Out of 15 crystals of space group R-3m, one with a transverse speed of sound of 2.5 km/s is wanted, within 0.1 km/s. The transverse speed of sound of each candidate is calculated separately, with PET-OMAD-S in UPET. The table below lists the mean nearest-neighbour distance of every candidate, taken from earlier calculations.

<table>
<tr><th>candidate</th><th>mean nearest-neighbour distance (Å)</th></tr>
<tr><td>Ta2NbB6</td><td>2.00</td></tr>
<tr><td>K3Cu3Sb2</td><td>2.90</td></tr>
<tr><td>Sr2Zn4InTl</td><td>3.04</td></tr>
<tr><td>K4BeP2</td><td>2.72</td></tr>
<tr><td>NbW4</td><td>2.74</td></tr>
<tr><td>Sr2InTlCd4</td><td>3.20</td></tr>
<tr><td>TiTaAl2Ru4</td><td>2.61</td></tr>
<tr><td>Nb5Al2C3</td><td>2.31</td></tr>
<tr><td>YSc3As4</td><td>2.74</td></tr>
<tr><td>Zn4C3</td><td>2.02</td></tr>
<tr><td>HfTiGe2</td><td>2.59</td></tr>
<tr><td>CsYSe2</td><td>3.03</td></tr>
<tr><td>Al2CS</td><td>2.21</td></tr>
<tr><td>LaHfN2</td><td>2.34</td></tr>
<tr><td>Hf3Si3N8</td><td>1.89</td></tr>
</table>

Since earlier results for crystals of space group R-3m mostly pair a larger mean nearest-neighbour distance with a lower transverse speed of sound, the mean nearest-neighbour distance of each candidate serves as a guide to its transverse speed of sound.

1. We start with Ta2NbB6, which gives 4.2 km/s.
2. That is too high. A candidate with a larger mean nearest-neighbour distance is needed, so HfTiGe2 (2.59 Å) comes next and gives 2.5 km/s.

That value is close enough to 2.5 km/s, so this crystal is the one sought, found after two runs.